PtS2 (CdI2 type): setting the electron affinity through the choice of number of layers

Which number of layers brings the electron affinity of PtS2 (CdI2 type) to 4.54 eV, within 0.02 eV? Calculations with PBE in PySCF can answer this. The crystal structures had been relaxed with PBE+D3(BJ) before these calculations. Please keep in mind that only 1, 2, 3 and 4 layers can be computed. Intermediate settings are not accessible.

At 4 layers, the calculation gives 4.70 eV. Since the starting point was an extreme setting and the result was too high, the search can only move in one direction. The next candidate is 3 layers, and it yields 4.64 eV. That moved toward the target without reaching it. Continuing in the same direction to 2 layers gave 4.53 eV. With the result inside the tolerance, the search stops at this point.